The question addressed was at what biaxial strain in the (001) plane the density of states near the Fermi level of TaCo3Ru3W (P4mm) would be 0.795 states/eV per atom, with a tolerance of 0.004 states/eV per atom. It was answered by a series of revTPSS calculations in VASP 6.6.1. Runs were possible only at the following settings: -1.5, -0.75, 0, +0.75 and +1.5 %.

The search began at 0 %, where the result was 0.818 states/eV per atom.

The value was above the target. To establish the direction of change, a second run was made at -1.5 %, and it gave 0.771 states/eV per atom.

A linear estimate put the target at approximately -0.73 %. The closest setting that could be used was -0.75 %, where the result was 0.794 states/eV per atom.

The value was within the tolerance, so the search concluded after three runs.